The question is which of the 8 crystals of space group P6/mmm reaches a magnetocrystalline anisotropy per volume of 0.45 MJ/m³ within 0.07 MJ/m³. Each candidate gets its own calculation with PBEsol in VASP 6.6.1.

Earlier calculations give the orbital moment of the most magnetic element for each candidate. They are listed below.

```
candidate  orbital moment of the most magnetic element (μB)
CrB2                                                 -0.015
Mn3CdGe2                                              0.014
Mn3Ge2Sn                                              0.027
FeSi                                                  0.039
Mn3ZnGe2                                              0.009
FeGe                                                  0.044
Mn3Ge2Pb                                              0.020
MnB2                                                  0.007
```

Earlier results for crystals of space group P6/mmm show that a higher orbital moment of the most magnetic element mostly goes with a higher magnetocrystalline anisotropy per volume. This guides the choice among the candidates.

1. The first calculation, for Mn3Ge2Pb, gives -0.91 MJ/m³.
2. Since this falls short of the target, the search moves to a higher orbital moment of the most magnetic element. FeGe has 0.044 μB and gives 0.48 MJ/m³.

This is the crystal that was sought. The search ends.